This exercise looks for a density of 8.51 g/cm³, within 0.20 g/cm³, among 14 crystals that contain rhenium. Candidates are run one after the other with rVV10 in VASP 6.6.1.

For guidance we use the mean atomic mass, which is known for all candidates:

```json
[
  {"candidate": "ReMo3Te4S4", "structure": "P3m1", "mean atomic mass (u)": 93},
  {"candidate": "ReWTe2Se2", "structure": "P3m1", "mean atomic mass (u)": 131},
  {"candidate": "ReTe2", "structure": "CdI2 type", "mean atomic mass (u)": 147},
  {"candidate": "ReMo3TeS7", "structure": "P3m1", "mean atomic mass (u)": 69},
  {"candidate": "ReSnSe2S2", "structure": "P-3m1", "mean atomic mass (u)": 88},
  {"candidate": "ReMoS4", "structure": "P-6m2", "mean atomic mass (u)": 68},
  {"candidate": "Ti3ReTeS7", "structure": "P3m1", "mean atomic mass (u)": 57},
  {"candidate": "Re2TeS3", "structure": "P3m1", "mean atomic mass (u)": 99},
  {"candidate": "Re4Te5S3", "structure": "P3m1", "mean atomic mass (u)": 123},
  {"candidate": "NbReMo2S8", "structure": "P-6m2", "mean atomic mass (u)": 61},
  {"candidate": "TaReMoP3", "structure": "Amm2", "mean atomic mass (u)": 93},
  {"candidate": "Re2TeSeS2", "structure": "P3m1", "mean atomic mass (u)": 107},
  {"candidate": "ReWTe2S2", "structure": "P3m1", "mean atomic mass (u)": 115},
  {"candidate": "ReMoTe2S2", "structure": "P3m1", "mean atomic mass (u)": 100}
]
```

Within crystals that contain rhenium, earlier results show that the density is mostly higher when the mean atomic mass is higher. Candidates are chosen with this in mind.

The first candidate is Re4Te5S3. Its density comes out as 8.97 g/cm³.

Since the value is above the target, the next choice is ReWTe2S2, whose mean atomic mass is lower at 115 u. The result is 8.54 g/cm³.

This is the crystal the search was looking for.